Finding the biaxial strain in its plane that gives Sn2TeSe (single layer) a target minimum direct gap

Target: a minimum direct gap of 1.58 eV for Sn2TeSe (single layer), within 0.02 eV. The biaxial strain in its plane is varied in evGW0@r2SCAN runs with VASP 6.6.1. Before these calculations, the crystal structures had been relaxed with HSE06. Calculations can be done at -1, 0, +1 and +2 % and at no other settings.

Starting at 0 % gives 1.73 eV. That is too high, and one run does not show which way to go, so a second run follows at -1 %: 1.57 eV. That is close enough to the target of 1.58 eV, and the search stops after two runs.